## Which of the crystals that contain iodine comes closest to the target refractive index

Using PBE in the unnamed code, we searched among 12 crystals that contain iodine for one whose refractive index is 2.266, allowing a deviation of 0.030, and calculated the candidates one by one. For each of the candidates, the minimum direct gap is available from previous calculations, as shown below.

\begin{tabular}{lrr}
\hline
candidate & structure & minimum direct gap (eV) \\
\hline
PbI2 & rutile & 2.20 \\
Cs2Pb2I3Cl3 & P-4m2 & 1.89 \\
Li3SI & R3 & 3.55 \\
RbI & rock salt & 3.78 \\
Na3SI & Pm-3m & 2.49 \\
BaIF & P4/nmm & 4.06 \\
AgI & wurtzite & 1.37 \\
K3SI & R3 & 1.79 \\
TlPbI3 & Cmcm & 2.16 \\
Cs2Sr2I3Cl3 & P-4m2 & 4.03 \\
AgI & zinc blende & 1.34 \\
LiI & wurtzite & 4.38 \\
\hline
\end{tabular}

Among crystals that contain iodine, a larger minimum direct gap has generally gone together with a lower refractive index in earlier results, so the search was steered accordingly.

The first candidate was K3SI, whose refractive index came out as 1.689. Since the value lay below the target, the next candidate was AgI (zinc blende), which has a smaller minimum direct gap of 1.34 eV, and its calculation returned 2.262. With this result the sought crystal had been found, and no further candidates were examined.